We want to find the share of Ge replaced by Si at which Ge3SnO8 (C2/m) has a formation energy of −2.059 eV/atom, to within 0.030 eV/atom, using SevenNet-0 calculations in SevenNet 0.13.0. Calculations are available only at the following settings: 0, 33.3, 66.7 and 100 %.

Starting at 0 %, the result is −1.641 eV/atom. Starting at the limit of the range, the first run gave too high a value. The remaining settings all lie on one side of it. Of these, 66.7 % comes next. Its run gives −2.076 eV/atom. The result lies within the tolerance of the target value, so no further runs are needed.